Goal: find the biaxial strain in the (001) plane that brings the density of BiFeO3 (P4mm) to 7.92 g/cm³, give or take 0.01 g/cm³. Method: rev-vdW-DF2, code: VASP. Calculations can be done at -1.5, 0, +1.5 and +3 %, and at no other setting.

The first run, at +3 %, gives 7.82 g/cm³. The current result is too low. It helps to recall that stretching a crystal usually lowers its density. Following that, we moved to 0 %, with a result of 7.93 g/cm³. That is within the tolerance, so the search ends here. The setting that would give exactly 7.92 g/cm³ lies, by interpolation, near +0.27 %.